At which strain along [001] under uniaxial stress does the uniaxial stress of KZnF3 (cubic perovskite) come to 1.62 GPa, within 0.20 GPa? We answer this with PBE+D3 runs in CP2K. The setup allows runs at -2, -1, +1 and +2 % and at no other settings.

First run at -1 %: -0.92 GPa. So far the value is too low, and more stretching needs more tensile stress. This points to +1 % as the next setting. It gives 0.83 GPa. From the last two runs a straight line gives roughly +1.9 %. We take +2 % as the nearest setting. Result: 1.59 GPa. The value is close enough to 1.62 GPa, so the search closes after three runs.